Suppose we want the density of states near the Fermi level of VPt4Mo (C2/m) to be 1.192 states/eV per atom, give or take 0.050 states/eV per atom. What thickness of a film with (100) faces is needed? Calculations with PBE, using VASP, will tell us. Only the following settings are available for the runs: 4.2, 8.4, 12.6 and 16.8 Å.

We begin at 4.2 Å, which gives 1.986 states/eV per atom.

Our first run sat at one end of the range of settings, and the value it gave was too high. The only way forward is towards the other end, so we try 8.4 Å next and obtain 1.171 states/eV per atom. This lies within the tolerance, so the search is finished after two runs.